Using PET-OMat-S in UPET 0.3.1, we will search for the biaxial strain in the (001) plane at which the volume per atom of GaMo4Se8 (F-43m) comes to 21.10 Å³, allowing a deviation of 0.04 Å³. Keep in mind that runs can only be done at the following settings: -1.6, -0.8, 0, +0.8 and +1.6 %.

As a first run, we take 0 %. This gives 20.88 Å³.

So far the value is too low. Since stretching a crystal usually gives it more volume, the next setting should lie on the side this points to, so we try +1.6 %. It gives 21.29 Å³.

A straight line through the last two runs reaches the target at about +0.86 %. The nearest available setting is +0.8 %, which gives 21.09 Å³.

Here the result matches the target of 21.10 Å³ within the tolerance, and the search ends.

Below, each run from the steps above appears once, in the same order as in the text.

| strain (%) | volume per atom (Å³) |
|---|---|
| 0 | 20.88 |
| 1.6 | 21.29 |
| 0.8 | 21.09 |